Using HISS in the unnamed plane-wave code, we vary the pressure for CoNi2RuSi8 (R-3m) until its density comes to 5.61 g/cm³, within 0.01 g/cm³. We can run the calculations at 0, 3, 6, 9 and 12 GPa, and at no other settings.

Our first run is at 3 GPa. It yields 5.44 g/cm³. Our value is too low. It is known that pressure raises the density. Following that, we try 6 GPa and obtain 5.52 g/cm³.

A straight line through the two latest results hits the target at about 9.4 GPa. The closest setting is 9 GPa, with a result of 5.59 g/cm³. The step helped but did not go far enough. At 12 GPa, further along, the result is 5.66 g/cm³. The search stops without a setting that hits 5.61 g/cm³ within the tolerance. The results for the neighbouring settings 9 GPa and 12 GPa bracket the target, and 9 GPa is the closer of the two, at 5.59 g/cm³. A linear estimate places the target at roughly 9.9 GPa.

The table below lists every run described above, in the order in which it was made.

| pressure (GPa) | density (g/cm³) |
|---|---|
| 3 | 5.44 |
| 6 | 5.52 |
| 9 | 5.59 |
| 12 | 5.66 |